Screening crystals that contain vanadium for a target formation energy

I search 8 crystals that contain vanadium for a formation energy of -0.52 eV/atom, within 0.01 eV/atom, calculating each candidate in turn with PET-OMat-S in UPET.

The table gives the mean nearest-neighbour distance of each candidate, taken from earlier calculations.

| candidate | mean nearest-neighbour distance (Å) |
|---|---|
| HfVSiC (R3m) | 2.250 |
| ZrVSi4 (F222) | 2.568 |
| V3Cr2N5 (C2/m) | 2.031 |
| VAu3 (Cu3Au type) | 2.916 |
| VCo4Mo3Si4 (P-43m) | 2.379 |
| VBe2 (P6_3/mmc) | 2.274 |
| VCoSi2 (P4/mmm) | 2.504 |
| Nb4V2C3 (P-3m1) | 2.138 |

Earlier results for crystals that contain vanadium show that those with a larger mean nearest-neighbour distance mostly have a higher formation energy. I use this to choose the next candidate.

For V3Cr2N5, the first candidate, the formation energy comes out as -0.80 eV/atom. Since this falls short, the next candidate should have a larger mean nearest-neighbour distance. I choose VCo4Mo3Si4, at 2.379 Å, and get -0.30 eV/atom. Drawing a straight line through the last two points, I expect the target near a mean nearest-neighbour distance of 2.226 Å. I take HfVSiC, at 2.250 Å the nearest one left, and get -0.52 eV/atom. That matches the target of -0.52 eV/atom within the tolerance, and I stop after three runs.